For ScAl2GaN4 (P-42m), I searched for the biaxial strain in the (001) plane that gives a volume per atom of 11.86 Å³ within 0.02 Å³, using PBE in GPAW 26.7.0. Only -1.6, -0.8, 0, +0.8 and +1.6 % can be run, and nothing in between.

The initial calculation at 0 % gives 12.01 Å³. The last value is too high, and stretching a crystal usually gives it more volume. The next setting is therefore -0.8 %, with a result of 11.93 Å³. Fitting a line through the last two results puts the target near -1.50 %. I ran the nearest setting, -1.6 %: 11.85 Å³. That is within the tolerance of the target, so the search stops here after three runs.